The question is at which strain along [100] under uniaxial stress the uniaxial stress of BaSrTi2O6 (P4/mmm) reaches 6.570 GPa, to within 0.700 GPa. We answer it by calculation with r2SCAN in VASP. We should keep in mind that runs can only be made at the following settings: -2.4, -1.2, +1.2 and +2.4 %.

At -2.4 %, the starting point, the result is -7.631 GPa. The value so far is too low. Since more stretching needs more tensile stress, the next setting should lie on the side this indicates, and so we take +1.2 %, which gives 3.524 GPa. The straight line through the two most recent results crosses the target close to +2.2 %. So we run at +2.4 %, the nearest setting, and get 6.872 GPa. This is within the tolerance, and the search is complete after three runs.